We search 17 crystals that contain zirconium for one with a formation energy of −1.3749 eV/atom, within 0.0800 eV/atom. One candidate at a time is calculated with PET-MAD-S 1.6 in UPET 0.3.1.

Before choosing, we collect what is already known. Earlier calculations provide the volume per atom for each candidate:

```
candidate            volume per atom (Å³)
Zr2HfN3 (P2_1/m)                    12.00
Zr4HfTaNbN7 (Cm)                    11.69
ZrTiNbN3 (P3m1)                     10.82
Zr4AgAu (P4/mmm)                    21.32
Zr2SiC (Pmmn)                       16.16
Zr2GeSn (P3m1)                      23.96
ZrTiSn2 (Pmn2_1)                    21.78
ZrHfTi3N5 (Imm2)                    10.57
Zr4PdPt3Ge4 (P-43m)                 19.58
Zr2TiN3 (P-3m1)                     11.29
ZrTiS4 (Pc)                         18.85
Zr3HfSi8 (C222)                     16.47
Zr2HfPb3S9 (Cmmm)                   25.22
ZrCdN2 (P3m1)                       13.86
ZrHfTi2N2 (P2_1)                    13.94
Zr2Ta (P3m1)                        21.07
ZrTi2VC4 (C2/m)                     10.66
```

For crystals that contain zirconium, earlier results give a useful rule: when the volume per atom is larger, the formation energy is mostly higher too. The choice below follows this rule.

We start with Zr4HfTaNbN7, which gives −1.7071 eV/atom.

The result is below the target. The next choice is a crystal with a larger volume per atom: ZrHfTi2N2, at 13.94 Å³. It gives −1.4000 eV/atom.

The result lies within the tolerance around the target, which makes this crystal the answer to the search.